Using MACE 0.3.16 at the MACE-MPA-0 level, we search for the biaxial strain in the (001) plane at which Ac2ZnSn (Heusler) attains a strain normal to the plane of 0.736 %, to within 0.100 %. Runs are available exclusively at -1, -0.5, +0.5 and +1 %, and no intermediate settings were examined.

An initial run at +1 % yields -1.254 %. The result to date is too low. It is established that a crystal that is stretched in a plane usually gets thinner across it, so the search continues with -0.5 %, for which a value of 0.696 % is obtained. As this matches 0.736 % within the tolerance, the procedure is complete after two runs.